At what biaxial strain in the (0001) plane does the volume per atom of WMoSe4 (P-6m2) reach 19.466 Å³, within 0.060 Å³? Calculations with PBE+D3(BJ) in VASP answer this question. Only the settings -1.2, 0, +1.2 and +2.4 % can be computed.

The first run, at 0 %, gives 19.804 Å³. At this stage the value is too high. Because stretching a crystal usually gives it more volume, the search moves to -1.2 %. The result is 19.427 Å³.

This value is close enough to the target of 19.466 Å³. No further run is needed. An interpolation between the runs places the exact value of 19.466 Å³ near -1.08 %.